Crystals of four elements: screening for a target band gap

Among 15 crystals of four elements, a crystal with a band gap of 5.20 eV is sought, within a tolerance of 0.20 eV. Each candidate is calculated in turn, with HSE06@PBE in GPAW. All calculations start from geometries relaxed with PBEsol. The mean atomic mass of each candidate, known beforehand, is given in the table below.

```
candidate,structure,mean atomic mass (u)
MgCdSeS,Pmm2,61.94
LiGeBO4,I-4,22.05
CsKHCl,P4mm,52.12
NaIO2F2,Cmcm,36.65
NaLaMg4As4,P2/m,55.88
CaMoPb2O6,Fm-3m,64.64
AlGa8InAs10,P-4,72.44
BaCdPF,P4/nmm,74.93
LaCN2Cl,P2_1/m,42.88
Cs3RbI2Br2,R-3m,112.23
AlAgAs2P2,C2,57.77
CsMgAgSe2,P-4m2,84.61
HfSiGeN4,Cc,47.89
BaSrHf2O6,Imm2,67.79
ZnCdSeS,Pm,72.21
```

Among crystals of four elements, a higher mean atomic mass has in earlier results mostly gone with a smaller band gap, and the selection is made accordingly.

Starting with MgCdSeS, the result was 2.56 eV.

The value lies below the target. The next calculation was for NaIO2F2, which has a lower mean atomic mass (36.65 u), and the result was 5.70 eV.

Drawing a straight line through the previous two results pointed to a mean atomic mass of about 40.68 u. Among those left, LaCN2Cl (42.88 u) was closest. Its result was 5.33 eV.

The result matches the target of 5.20 eV, so this is the crystal that was looked for. The search took three runs.